**Determination of the biaxial strain in the (100) plane at which Si2GeSn3N8 (Pm) attains a specified band gap**

Calculations with PBEsol in GPAW 26.7.0 are used to establish the biaxial strain in the (100) plane that gives Si2GeSn3N8 (Pm) a band gap of 1.18 eV, to within 0.01 eV. Runs are limited to the following settings: -0.75, 0, +0.75 and +1.5 %.

The initial run is carried out at 0 % and gives 1.21 eV.

Too high a value is obtained, and with one run alone the direction cannot be judged. A second run at -0.75 % gives 1.23 eV.

The direction was wrong, and the setting is therefore moved to the other side, to +0.75 %. This gives 1.18 eV.

The tolerance is met, and no further runs are needed. In all, three runs were made.